Using PBEsol in the unnamed code, we search for the pressure at which the volume per atom of Mn2NiAuSb2 (R3m) lies within 0.07 Å³ of 18.59 Å³. We are restricted to the settings 0, 2, 4, 6 and 8 GPa, and no other runs can be performed.

The first run, at 0 GPa, gives 18.81 Å³.

At this stage the value is too high. It is known that pressure lowers the volume per atom, and so the setting 2 GPa should bring the value closer to the target. The run gives 18.47 Å³.

The target of 18.59 Å³ falls between the results for 0 GPa and 2 GPa, two neighbouring settings, and neither of these results lies within the tolerance. The nearer is 2 GPa, at 18.47 Å³. If the result changed linearly between the two settings, the target would be reached at about 1.3 GPa.